Here the aim is to find, among 12 crystals of three elements, one with a Debye temperature of 482.52 K, within 10.00 K. The calculations use MACE-MPA-0 in MACE and cover one candidate at a time.

The following table gives the mean atomic mass of every candidate. This property is known in advance.

| candidate | structure | mean atomic mass (u) |
|---|---|---|
| MnCd3Se4 | Pmm2 | 89 |
| TaNb3N4 | P3m1 | 64 |
| SiSnSe4 | I-4 | 77 |
| AlInAs2 | Amm2 | 73 |
| Si3Sn2C5 | R3m | 38 |
| Ga6PN5 | Cm | 43 |
| TaNbCo4 | F-43m | 85 |
| VPt2Si3 | Pmc2_1 | 88 |
| Ti2MoN3 | Immm | 39 |
| VAlCo2 | Heusler | 49 |
| Mg4Se3S | Pm-3m | 46 |
| GeSn3C2 | Cm | 75 |

For crystals of three elements, a higher mean atomic mass mostly goes with a lower Debye temperature. The search uses this as a guide.

First, TaNb3N4 is calculated. The result is 323.25 K. Since this is too low, Ga6PN5 is chosen next. Its mean atomic mass, 43 u, is lower. It gives 491.68 K. This crystal is the one sought. The search took two runs.